## The biaxial strain in the (11-20) plane at which AlInAsP (R3m) reaches the target volume per atom

The task is to determine the biaxial strain in the (11-20) plane that brings the volume per atom of AlInAsP (R3m) to 23.478 Å³ ± 0.030 Å³, by calculations with GFN1-xTB in tblite 0.8.0. Calculations are available only at -0.8, 0, +0.8 and +1.6 %.

Run one is made at 0 % and gives 23.670 Å³.

The current result is too high, and stretching a crystal usually gives it more volume. This points to -0.8 % as the next setting. The run there gives 23.463 Å³. This is within the tolerance, and the search ends.